For V3Sb2 (R-3m), we are looking for the biaxial strain in the (0001) plane that gives a strain normal to the plane of 1.664 % within 0.200 %. Each run is a MACE-MPA-0 calculation in MACE. For now, the set of settings we can run is limited to -2, -1, +1 and +2 %.

At +1 %, the starting point, the result is -0.945 %.

Our current value is too low, and a crystal that is stretched in a plane usually gets thinner across it. That tells us which side to search, so the next setting was -2 %, giving 1.639 %.

We are now within the tolerance of the target, so no further runs are needed. In total the search took two runs.